### Finding the strain along [11-20] under uniaxial stress that brings Pb7Se3S4 (R-3m) to a chosen mean nearest-neighbour distance

To find where the mean nearest-neighbour distance of Pb7Se3S4 (R-3m) comes to 3.0293 Å, within 0.0010 Å, we vary the strain along [11-20] under uniaxial stress and calculate each setting with PBE in CP2K. Each candidate setting must come from this list: -3, -2, -1 and 0 %.

At 0 %, the calculation returns 3.0365 Å.

The value so far is too high. Since stretching a crystal usually moves its atoms apart, the next run moves to -1 %, which gives 3.0289 Å.

That is within the tolerance, so the search stops here.

Exactly 3.0293 Å would come, by interpolation between the runs, at about -0.95 %.